The task is to find the biaxial strain in the (100) plane at which SiO2 (Pccn) has a volume per atom of 13.98 Å³, within 0.03 Å³. Each trial is an r2SCAN calculation in VASP. The calculations can be carried out only at the following settings: 0, +1, +2 and +3 %.

The first run, at +3 %, gives 14.04 Å³.

Our value is too high at this stage. Since stretching a crystal usually gives it more volume, the next setting to try is +1 %, and it gives 13.75 Å³.

The target lies between the results at +1 % and +3 %, so the next run is at +2 %, between the two. It gives 13.90 Å³.

The neighbouring settings +2 % and +3 % give results on either side of the target of 13.98 Å³, and neither is within the tolerance. Of the two, +3 % comes closer, with 14.04 Å³. If the result varied linearly between them, the target would be reached at about +2.6 %.